### The net spin moment per atom of Hf2CrN3 (P-3m1) as a function of biaxial strain in the (0001) plane, and where it hits the target

At which biaxial strain in the (0001) plane does the net spin moment per atom of Hf2CrN3 (P-3m1) reach 0.247 μB, within 0.005 μB? We answer this with PBE+rVV10L calculations in VASP. Only the settings 0, +1.5, +3 and +4.5 % are available, so the search is limited to these values.

First setting: 0 %. Result: 0.319 μB. The value from the first run, made at the extreme setting, is too high. With only one direction left, we take +3 % next. The result is 0.244 μB. That is within the tolerance, and the search ends after two runs. For exactly 0.247 μB, interpolation between the runs suggests a setting of about +2.88 %.